To find the biaxial strain in the (0001) plane giving ZnBeTeSe (P3m1) a mean nearest-neighbour distance of 2.3744 Å (tolerance 0.0010 Å), a series of optB88-vdW calculations was run in SIESTA. Permitted settings for the runs: -1.5, -0.75, 0, +0.75 and +1.5 %.

At -0.75 %, the calculated value is 2.3542 Å. The last value is too low. Because stretching a crystal usually moves its atoms apart, the search moves to 0 %. The result there is 2.3602 Å. The linear estimate is +1.78 %. The next run is therefore at +1.5 %, and it gives 2.3738 Å. This is within the tolerance, and the search ends.